### Locating a target value of elastic constant C33 among crystals that contain magnesium

This section describes a search among 15 crystals that contain magnesium for an elastic constant C33 of 107.7 GPa (tolerance 6.0 GPa). Candidates were calculated sequentially with r2SCAN in VASP.

The mean nearest-neighbour distance of each candidate, as known from earlier calculations, is listed in the table below.

```
candidate  structure  mean nearest-neighbour distance (Å)
MgS           P6_3mc                                 2.45
Mg2TeS           R3m                                 2.54
CaMg2As2       P-3m1                                 2.73
Mg3BN3        P4/mmm                                 1.75
MgTe             R3m                                 2.80
MgF2          rutile                                 1.97
Mg3HgSeS3       P3m1                                 2.49
MgSnPbS3        P3m1                                 2.79
MgCd2Te3       I-4m2                                 2.82
MgSnAs2        I-42d                                 2.62
MgCdSe2        P-3m1                                 2.79
MgSe        wurtzite                                 2.57
MgSn3C4N8       R-3m                                 1.53
Mg4TeS3         P3m1                                 2.48
Mg2TeSe          R3m                                 2.63
```

The choice of the next candidate draws on earlier results for crystals that contain magnesium, in which a larger mean nearest-neighbour distance was mostly accompanied by a lower elastic constant C33. The calculation for MgTe, the first candidate, gives 63.1 GPa. This is too low, so a crystal with a smaller mean nearest-neighbour distance was chosen next: MgSe, with a mean nearest-neighbour distance of 2.57 Å. It gives 77.8 GPa. Joining the last two points by a straight line suggests a mean nearest-neighbour distance of roughly 2.10 Å. We therefore calculated MgF2 (1.97 Å), the closest of those left, obtaining 215.0 GPa. The last two results, connected by a straight line, point to a mean nearest-neighbour distance of around 2.44 Å. Of those remaining, MgS lies nearest at 2.45 Å and yields 102.3 GPa. Its value matches the target of 107.7 GPa within the tolerance, so this is the crystal being looked for.